We have 14 zinc-doped crystals. We look for one with a substitution energy of 5.471 eV, within 0.200 eV. Each candidate is calculated separately with r2SCAN, using VASP 6.6.1.

Each candidate's distance to the site's neighbours is known from earlier calculations and is shown in the table.

```
candidate  crystal structure                      defect  mean distance to neighbours (Å)
Sc2Al               P6_3/mmc  Zn-doped, cell of 36 atoms                            3.081
KNa2BN2               I4/mmm  Zn-doped, cell of 30 atoms                            2.105
Cu                       fcc  Zn-doped, cell of 27 atoms                            2.547
Ti2AlN              P6_3/mmc  Zn-doped, cell of 32 atoms                            2.901
YAlN2                   R-3m  Zn-doped, cell of 28 atoms                            2.287
Cu3Sn               P6_3/mmc  Zn-doped, cell of 24 atoms                            2.637
Li3BN2              P4_2/mnm  Zn-doped, cell of 24 atoms                            1.754
SiC                   P6_3mc  Zn-doped, cell of 32 atoms                            2.039
AlB2                  P6/mmm  Zn-doped, cell of 24 atoms                            2.399
MgSiN2                  R-3m  Zn-doped, cell of 28 atoms                            2.164
AlInP2                 I-42d  Zn-doped, cell of 32 atoms                            2.405
GaP                 wurtzite  Zn-doped, cell of 36 atoms                            2.349
Cu4Pd                 P4_2/m  Zn-doped, cell of 40 atoms                            2.618
AlNi7                  Fm-3m  Zn-doped, cell of 32 atoms                            2.482
```

Earlier results for zinc-doped crystals show that those with a larger distance to the site's neighbours mostly have a lower substitution energy. We use this to choose the next candidate.

We start with Zn-doped MgSiN2. The result is 2.394 eV.

The result lies below the target. So we turn to Zn-doped Li3BN2, which has a smaller distance to the site's neighbours of 1.754 Å. Its value is 5.431 eV.

So this is the crystal we wanted. The search took two runs.